Picking a crystal from crystals of space group C2 by its effective hole mass

The question is which of 10 crystals of space group C2 has an effective hole mass of 1.80 mₑ, within 0.10 mₑ. I calculated candidates one at a time using PBEsol in VASP. Earlier calculations already give the band gap for all candidates. Here they are:

| candidate | band gap (eV) |
|---|---|
| YHf2InO7 | 3.43 |
| MgZnSi2Sb2As2 | 0.36 |
| TiSi2O6 | 4.27 |
| Cu5Au3O4 | 0.30 |
| MgGa2Te2Se2 | 1.44 |
| GaIn3Hg2Se8 | 0.60 |
| Ta2Pb3O8 | 2.89 |
| Al3InHg2Se8 | 1.23 |
| TaNbAg2O6 | 1.47 |
| Nb2ZnCdS7 | 0.64 |

Among crystals of space group C2, a larger band gap has mostly gone with a larger effective hole mass in earlier results, so I let that guide which candidate to try. I began with MgGa2Te2Se2 and got 0.26 mₑ. Since the result is below the target, I picked YHf2InO7, with a larger band gap of 3.43 eV. Its result is 2.78 mₑ. A straight line through the last two results puts the target at a band gap of about 2.66 eV. The nearest candidate left is Ta2Pb3O8 (2.89 eV), and it gives 1.26 mₑ. After three runs, the search ends without a match. Going by the results so far and the rule I used to pick candidates, the crystal I am after should have a band gap between 2.89 eV and 3.43 eV, but none of the untried candidates falls in that range. The closest I got was Ta2Pb3O8, at 1.26 mₑ.